Which of these 14 crystals of four elements has a maximum zone-centre phonon frequency without LO shift of 198 cm⁻¹, to within 20 cm⁻¹? We find out by calculating candidates one after another with PET-OMat-S in UPET. We already have the volume per atom of every candidate from earlier calculations. The table sums it up.

| candidate | volume per atom (Å³) |
|---|---|
| SrFeRu2O6 (Fm-3m) | 12.08 |
| TaNbWC3 (I4mm) | 11.05 |
| Mn2NiAuBi2 (R3m) | 21.43 |
| CoNi7Si3Ge (Pm) | 11.15 |
| Hg6Te3Se2S (P3m1) | 33.20 |
| Al2Ga2InP5 (I-4m2) | 21.90 |
| TiNb3Al4Ru8 (R-3m) | 14.69 |
| CrW2TeO12 (Imm2) | 13.93 |
| Y2MnFeO6 (P-6m2) | 12.91 |
| Y4MgScRu2 (R-3m) | 22.81 |
| TaNbCr2N2 (P4mm) | 11.29 |
| TaRe2WP4 (Amm2) | 14.71 |
| Mg3HgTe3S (Pmm2) | 32.20 |
| Fe2CoPdB2 (Pma2) | 9.75 |

Earlier work on crystals of four elements gives a useful rule of thumb: larger volume per atom, mostly lower maximum zone-centre phonon frequency without LO shift. That is what steers the next pick.

1. Starting with TiNb3Al4Ru8, we get a maximum zone-centre phonon frequency without LO shift of 320 cm⁻¹.
2. Since the value is too high, we try Mn2NiAuBi2, which has a larger volume per atom of 21.43 Å³. Result: 188 cm⁻¹.

So this is the one, and the search ends here.